This search looked for a crystal among 13 crystals that contain nickel with a degree of spin polarisation near the Fermi level of 54 %, within 2 %. The degree of spin polarisation near the Fermi level was computed one candidate at a time, with rSCAN in VASP. For the geometry, structures that had previously been relaxed with r2SCAN were used. The mean atomic mass of each candidate was already known and is listed in the following table.

| candidate | structure | mean atomic mass (u) |
|---|---|---|
| FeNi2Ir3Si3 | P3m1 | 92.7 |
| CoNi | NiAs type | 58.8 |
| TiFeNiPt | P4mm | 89.4 |
| Ni7Sb | Fm-3m | 66.6 |
| Fe5Co2Ni2Pt | P4mm | 71.0 |
| FeCoNiPt | P4mm | 92.1 |
| NiBiO3 | R3m | 63.1 |
| Co2Ni | CdI2 type | 58.9 |
| Fe5Ni2Pd2Pt | P4mm | 80.5 |
| Mn2Ni5Pt | P4/mmm | 74.8 |
| MnFeNiPt | P4mm | 91.1 |
| Fe2Ni | CdI2 type | 56.8 |
| CoNi2Ir3Si3 | P3m1 | 93.0 |

For crystals that contain nickel, earlier results had shown that a higher mean atomic mass mostly went with a lower degree of spin polarisation near the Fermi level. The next candidate was chosen with this in mind. First, Co2Ni was calculated, giving a degree of spin polarisation near the Fermi level of 70 %. Because the result was too high, the search turned to a higher mean atomic mass. Ni7Sb, with a mean atomic mass of 66.6 u, gave 65 %. A straight line through the last two results put the target at a mean atomic mass of about 83.5 u. Of the remaining candidates, Fe5Ni2Pd2Pt came closest, with 80.5 u, and it gave 60 %. This was too high, so a crystal with a higher mean atomic mass was chosen next: MnFeNiPt, whose mean atomic mass was 91.1 u. It gave 65 %. The result for MnFeNiPt did not follow the rule of thumb and moved away from the target. Other factors besides the mean atomic mass must have played a part, and the search went on. Because the result was too high, the search turned to a higher mean atomic mass. CoNi2Ir3Si3, with a mean atomic mass of 93.0 u, gave 21 %. To bring the value up, a candidate with a lower mean atomic mass was needed. The choice was FeCoNiPt, at 92.1 u, and its result was 53 %. This matched the target of 54 %, and the search was stopped.